TiTaCo12W2 (Amm2): finding the right biaxial strain in the (001) plane for a target density

Take TiTaCo12W2 (Amm2). Which biaxial strain in the (001) plane gives it a density of 11.82 g/cm³, to within 0.02 g/cm³? We'll find out by running PET-OMat-S in UPET. We can't pick any setting we like. We can run at -1.5, -0.75, 0, +0.75 and +1.5 %, and only there.

Start with −0.75 %. It comes out at 11.74 g/cm³. So far the value is too low. We know that stretching a crystal usually lowers its density. So the next setting is −1.5 %. It gives 11.86 g/cm³. Between −1.5 % and −0.75 % there is nothing else to try. The target 11.82 g/cm³ lies between them, yet both results miss the tolerance. We report −1.5 %, with 11.86 g/cm³, as the closest. A straight line between the two suggests −1.25 %.